**Which of the crystals with the zinc-blende structure reaches the wanted density**

Target: a density of 4.135 g/cm³ ± 0.100 g/cm³, among 10 crystals with the zinc-blende structure. Each density is calculated individually with AFQMC in the unnamed plane-wave code.

The candidates and their known mean atomic masses are listed here.

| candidate | mean atomic mass (u) |
|---|---|
| PbTe | 167 |
| InP | 73 |
| ZnS | 49 |
| BeS | 21 |
| AlN | 20 |
| GaAs | 72 |
| BeO | 13 |
| GaP | 50 |
| GeC | 42 |
| MgS | 28 |

In earlier results for crystals with the zinc-blende structure, the density is mostly higher where the mean atomic mass is higher. The search relies on this within these crystals.

1. The search begins with BeO, whose density is 2.991 g/cm³.
2. The result is below the target. We move to a higher mean atomic mass and try GaP (50 u), which gives 4.162 g/cm³.

This crystal meets the target of 4.135 g/cm³ within tolerance, so the search stops.